We search for the pressure that brings the change in volume per atom of Ti4Co7Ge6 (Im-3m) to -1.617 % ± 0.100 %. All runs use PBE in the unnamed plane-wave code. Calculations can be done at 1.5, 3, 4.5 and 6 GPa only.

At 1.5 GPa, the first run gives -0.842 %. The starting setting was at the edge of the range, and its value is too high. So the search can only move one way. Next is 4.5 GPa, with a result of -2.413 %. Drawing a straight line through the last two results gives about 3.0 GPa. At 3 GPa, the nearest setting, the result is -1.644 %. The target is met within the tolerance, and the search is complete.